The question is at which strain along [001] under uniaxial stress the volume per atom of GaInSbP (Cm) reaches 27.946 Å³, within 0.010 Å³. Calculations with PET-OMat-S in UPET 0.3.1 answer it. Values can be obtained at -2.4, -1.6, -0.8 and 0 %, but not in between.

A first run is made at 0 %. The result is 28.025 Å³. So far the value is too high. It is known that stretching a crystal usually gives it more volume. The search therefore moves to -0.8 %, which gives 27.948 Å³. That is within the tolerance, so no further run is needed.